This search looks for the biaxial strain in the (100) plane that gives Zr2HfTiO8 (Pm) a band gap of 3.11 eV, within 0.01 eV. All runs use PBEsol in VASP. Only a fixed set of settings is available for runs, namely -2.25, -1.5, -0.75 and 0 %.

The first result, at 0 %, is 3.05 eV. With the first run at one end of the range and its value too low, the remaining choices all lie on one side. Running -0.75 % gives 3.08 eV. A linear estimate based on the last two runs lands at about -1.50 %. The run at the nearest setting, -1.5 %, gives 3.11 eV. The target of 3.11 eV is met within the tolerance, and the search ends here.